## Searching crystals of three elements for a target effective electron mass

We look for an effective electron mass of 0.718 mₑ, within 0.050 mₑ, among 10 crystals of three elements. One crystal is calculated at a time. The method is r2SCAN+D3(BJ), and the program is the unnamed code. The table below lists the minimum direct gap of each candidate. These values come from earlier calculations.

```
candidate           minimum direct gap (eV)
GaIn5Se6 (Cm)                           0.9
HfSnS4 (P-3m1)                          2.0
BiTeBr (Pnma)                           1.5
ScInSe3 (P3m1)                          1.6
Sr6GaN5 (P6_3/mcm)                      0.5
TaAgO3 (Fd-3m)                          2.0
In8Se5S3 (P3m1)                         1.0
H12C11S (P-1)                           2.8
WSnO5 (I4mm)                            3.0
Na6CdCl8 (Fm-3m)                        4.9
```

For crystals of three elements, earlier data link minimum direct gap and effective electron mass. A larger minimum direct gap mostly comes with a larger effective electron mass. The search follows this link.

Candidate one is In8Se5S3. Its calculated effective electron mass is 0.151 mₑ. This lies below the target. Next is ScInSe3, whose minimum direct gap is larger, at 1.6 eV. Its result is 0.706 mₑ. The search is complete after two runs. This crystal meets the target.